The aim is to find the biaxial strain in the (100) plane at which the volume per atom of Ta6MnCoC8 (C2/m) reaches 9.991 Å³, within 0.020 Å³. Calculations with PBEsol in VASP 6.6.1 are used. Results can be obtained for -1, 0, +1 and +2 %, but not for intermediate or other settings.

We start at +2 % and obtain 10.310 Å³. The value so far is too high. Since stretching a crystal usually gives it more volume, the next setting is +1 %, which gives 10.196 Å³. A straight line through the last two runs reaches the target at about −0.8 %. The nearest available setting, −1 %, gives 9.980 Å³. The result is within tolerance, which ends the search after three runs.